## Searching crystals of space group I-4m2 for a given elastic constant C44

Which of 12 crystals of space group I-4m2 has an elastic constant C44 of 49 GPa, within 2 GPa? The elastic constant C44 is calculated with LDA in CP2K 2026.2, one candidate at a time.

For each candidate, the table lists the mean nearest-neighbour distance obtained in earlier calculations.

```
candidate,mean nearest-neighbour distance (Å)
Al3AsP2,2.3708
Al2BAs2P,2.2394
Si2Ge3Sn,2.4232
Al3P2N,2.1468
In2CuAsSe2,2.4942
Al2InAs2P,2.4380
Al3SbAs2,2.4862
GaIn2Bi2P,2.6441
Ga2CuPS2,2.2802
Al2GaAs2P,2.3988
Sc2AlN3,1.9931
GaIn2AsP2,2.4669
```

For crystals of space group I-4m2, earlier results suggest that a larger mean nearest-neighbour distance usually comes with a lower elastic constant C44, so the choice follows that trend.

1. First, Si2Ge3Sn is calculated, with an elastic constant C44 of 62 GPa.
2. The value is too high. Moving to a larger mean nearest-neighbour distance, we calculate GaIn2Bi2P, whose mean nearest-neighbour distance is 2.6441 Å, and obtain 29 GPa.
3. A linear estimate places the target near a mean nearest-neighbour distance of 2.5102 Å. The next candidate is In2CuAsSe2 (2.4942 Å), the closest of those remaining, with a result of 33 GPa.
4. The last value is too low. Choosing a smaller mean nearest-neighbour distance leads to GaIn2AsP2, with a mean nearest-neighbour distance of 2.4669 Å, which gives 46 GPa.
5. The value is too low. Moving to a smaller mean nearest-neighbour distance, we calculate Al2InAs2P, whose mean nearest-neighbour distance is 2.4380 Å, and obtain 49 GPa.

Since this value is within the tolerance of the target, the crystal is the one sought, found after five runs.